Using PBE in VASP, we calculate the elastic constant C11 of 8 crystals with the cubic perovskite structure in sequence until one reaches 217.96 GPa within 10.00 GPa. Previous calculations provide the following values of formation energy for the candidates:

```
candidate  formation energy (eV/atom)
RbGeBr3                        -1.158
CaSiO3                         -2.796
LiCdF3                         -2.114
RbPbBr3                        -1.334
RbSnBr3                        -1.272
SrPbO3                         -1.598
CaRuO3                         -1.699
TaCdO3                         -1.991
```

Earlier results for crystals with the cubic perovskite structure show that a higher formation energy mostly goes with a lower elastic constant C11, which guides the choice of candidates.

Starting with RbGeBr3, we obtain an elastic constant C11 of 48.94 GPa. The result falls short of the target. We turn to CaRuO3, whose formation energy is lower at -1.699 eV/atom, and obtain 304.94 GPa. The last two results, joined by a straight line, point to a formation energy of roughly -1.515 eV/atom. SrPbO3, with -1.598 eV/atom, is nearest among those left and returns 211.71 GPa. No further candidates need to be examined, since this crystal meets the tolerance.